### Selecting among crystals of space group P-43m by mean nearest-neighbour distance

Goal: a mean nearest-neighbour distance of 2.44 Å, within 0.03 Å, among 12 crystals of space group P-43m. Candidates are run singly with PBEsol+D3 in SIESTA. Candidates and their mean atomic mass, known beforehand:

```
candidate   mean atomic mass (u)
Zn4SO3                     42.70
Al4As3P                    45.46
Ga3InAs4                   77.96
Na3LuCdSe4                 74.69
In4AsP3                    78.39
Ga4As3P                    66.83
Ga3AlAs4                   66.98
Al3BP4                     26.96
Hg4TeSe3                  145.86
Si5C3                      22.06
Na3CaLuSe4                 66.66
In4As3P                    89.38
```

The choice is guided by earlier results for crystals of space group P-43m: where the mean atomic mass is higher, the mean nearest-neighbour distance is mostly larger as well.

The first candidate is Ga4As3P, with a mean nearest-neighbour distance of 2.40 Å. Na3LuCdSe4 follows, chosen for its higher mean atomic mass of 74.69 u. Result: 2.70 Å. The last two results, joined by a straight line, point to a mean atomic mass of about 67.88 u. Next is Ga3AlAs4 (66.98 u): 2.45 Å. The result lies within the tolerance, so the search stops at this crystal.